The question is at which pressure the elastic constant C11 of AlNi (CsCl type) reaches 229.9 GPa, within 2.0 GPa. Calculations with PET-OMAD-S in UPET answer it. Only the settings 0, 2.5, 5 and 7.5 GPa are available for runs.

The first setting is 2.5 GPa. It yields 201.2 GPa. This is below the target. A second point is needed to see the trend. It is taken at 5 GPa and gives 214.8 GPa. Drawing a straight line through the last two runs puts the target at about 7.8 GPa. The run is made at 7.5 GPa, as close as possible. It gives 228.7 GPa. This value is within the tolerance around the target of 229.9 GPa. The search is complete after three runs.